A screen of crystals of three elements for a given minimum direct gap

Here we have 11 crystals of three elements. We want one whose minimum direct gap is 2.10 eV, give or take 0.10 eV. The runs use PBE+D3(BJ) in CP2K 2026.2, one candidate at a time. Before these calculations, all structures had been relaxed with PBE.

The known values of the mean atomic mass are these:

| candidate | mean atomic mass (u) |
|---|---|
| RbAu3S2 (C2/m) | 123 |
| Mg2ZnO3 (Immm) | 27 |
| LaLuO3 (Pnma) | 72 |
| Al2AsP (R3m) | 40 |
| Ba3BiN (P6_3/mmc) | 127 |
| GaPO4 (P3_121) | 27 |
| In2CdO4 (spinel) | 58 |
| Cs2PbCl6 (Fm-3m) | 76 |
| MgZnO2 (P3m1) | 30 |
| Na3Li3Bi2 (P-6m2) | 63 |
| Sr2NF (R-3m) | 52 |

Among crystals of three elements, a higher mean atomic mass mostly goes with a smaller minimum direct gap. Earlier results show this. It guides our choice. The first candidate is Mg2ZnO3. Its minimum direct gap comes out as 3.27 eV. The value is above the target. Next comes In2CdO4, whose mean atomic mass is higher at 58 u. The result is 0.96 eV. A linear estimate through the two most recent results gives a mean atomic mass of about 43 u. Of the candidates still available, Al2AsP lies nearest at 40 u, and its result is 2.09 eV. The result is close enough to 2.10 eV, and the search stops here.